At which biaxial strain in the plane normal to [001] does the pressure of Cu2ZnSnS4 (I-4) come to -0.62 GPa, within 0.04 GPa? I tried to answer this with r2SCAN calculations in the unnamed code. The settings available to me were limited to -1.12, +0.88, +1.23 and +4.26 %.

I began with +1.23 %, which gives -0.69 GPa.

So far the value was too low. It is well established that stretching a crystal lowers the pressure in it, so the next setting to try was +0.88 %, and it gave -0.50 GPa.

In the end no setting did the job. +0.88 % and +1.23 % are neighbours in the range, and the target of -0.62 GPa lies between their results, but neither lands within the tolerance. The closer of the two is +1.23 %, with -0.69 GPa. A straight line between them would reach the target at about +1.10 %.